# Finding the strain along [001] under uniaxial stress that gives C (diamond) a chosen density

Which strain along [001] under uniaxial stress yields a density of 3.515 g/cm³ (within 0.004 g/cm³) for C (diamond)? We answer with AIREBO calculations in LAMMPS. Runs are possible at -1, 0, +1 and +2 %, and at no other setting.

A first run at 0 % returns 3.546 g/cm³. We know that stretching a crystal usually lowers its density. With the current value too high, this points to +1 %, which yields 3.518 g/cm³. The result meets the target 3.515 g/cm³ within the tolerance, and we stop here after two runs.